We sought, among 8 crystals of space group R3, a crystal with a minimum direct gap of 5.66 eV, within 0.10 eV. The minimum direct gap was calculated for one candidate at a time with PBE0 in the unnamed code. All calculations used structures that had been relaxed beforehand with PBE. For all candidates, the mean atomic mass is available beforehand, as listed below.

```json
[
  {"candidate": "HfZnFe2O6", "mean atomic mass (u)": 45},
  {"candidate": "HfTiAlCuO6", "mean atomic mass (u)": 41},
  {"candidate": "AlGa3O6", "mean atomic mass (u)": 33},
  {"candidate": "HfTiInCuO6", "mean atomic mass (u)": 50},
  {"candidate": "Ga3InO6", "mean atomic mass (u)": 42},
  {"candidate": "HfTiGaCuO6", "mean atomic mass (u)": 46},
  {"candidate": "Mg2TiSiO6", "mean atomic mass (u)": 22},
  {"candidate": "Li2ZrTeO6", "mean atomic mass (u)": 33}
]
```

For crystals of space group R3, earlier calculations indicate that the minimum direct gap is mostly smaller where the mean atomic mass is higher. This relation informed the order in which candidates were examined.

1. The first candidate is Mg2TiSiO6, for which the minimum direct gap comes out at 5.95 eV.
2. This is too high, so a crystal with a higher mean atomic mass was chosen next: AlGa3O6, with a mean atomic mass of 33 u. It gives 5.67 eV.

The search is thus completed with AlGa3O6, whose value of 5.67 eV meets the target, after two runs.